Calculations with PBE in FLEUR were made one candidate at a time to find which of 11 crystals of four elements had a maximum atomic spin moment of 3.741 μB, with a tolerance of 0.100 μB. Previous calculations supplied the density of states near the Fermi level of all candidates, which are set out in the following table.

```
candidate           DOS within 0.2 eV of the Fermi level (states/eV per atom)
NbCrCN (P4/mmm)                                                           0.4
SrFeNO2 (P4/mmm)                                                          0.4
MnCoNi3Pd3 (P-4m2)                                                        1.1
TiNbPb2O6 (P4/mmm)                                                        0.3
HfTi2Cr2N5 (R3m)                                                          0.4
FeCoNiPt (Pmmm)                                                           0.7
FeNiAuPt (Pmmm)                                                           0.9
ZrTiCrN3 (P3m1)                                                           0.4
Y2NiSiO6 (P4/mmm)                                                         0.1
MnFe3Pd2Pt2 (P4mm)                                                        0.7
Ba2RuSnO6 (P4/mmm)                                                        0.3
```

Earlier results for crystals of four elements had shown that those with a higher density of states near the Fermi level mostly had a larger maximum atomic spin moment, and this guided the choice.

The first crystal calculated was SrFeNO2. Its maximum atomic spin moment came out at 2.039 μB. This was too low, so a crystal with a higher density of states near the Fermi level was taken next: FeCoNiPt, whose density of states near the Fermi level was 0.7 states/eV per atom. It gave 2.952 μB. A straight line through the two most recent results met the target at a density of states near the Fermi level of about 1.0 states/eV per atom. Since FeNiAuPt came nearest with 0.9 states/eV per atom, it was taken next and gave 3.241 μB. The value lay below the target. The next candidate therefore had a higher density of states near the Fermi level: MnCoNi3Pd3, with 1.1 states/eV per atom, which gave 3.796 μB. With this, the crystal in question had been found, and the search concluded.